The question for GeN2 (Pa-3) is at which biaxial strain in the (001) plane its density reaches 6.46 g/cm³, within 0.01 g/cm³. I am answering it with r2SCAN+D3(BJ) calculations in the unnamed code. For this question I am limited to the settings 0, +0.5, +1 and +1.5 %, and I cannot place runs between them.

At +1.5 % I get 6.44 g/cm³. The value so far was too low. Since stretching a crystal usually lowers its density, I moved to +0.5 %, on the side this points to, and obtained 6.54 g/cm³.

Between +0.5 % and +1.5 % the value must pass the target, so I calculated at +1 % next and got 6.49 g/cm³. No setting meets the tolerance. The target of 6.46 g/cm³ lies between the results for +1 % and +1.5 %, which are neighbours among the available settings, but neither result is close enough. The closer of the two is +1.5 %, at 6.44 g/cm³. A straight line between the two results reaches the target at about +1.30 %.

I have collected every run mentioned above in the following table, in the order in which I made them.

<table>
<tr><th>strain (%)</th><th>density (g/cm³)</th></tr>
<tr><td>1.5</td><td>6.44</td></tr>
<tr><td>0.5</td><td>6.54</td></tr>
<tr><td>1</td><td>6.49</td></tr>
</table>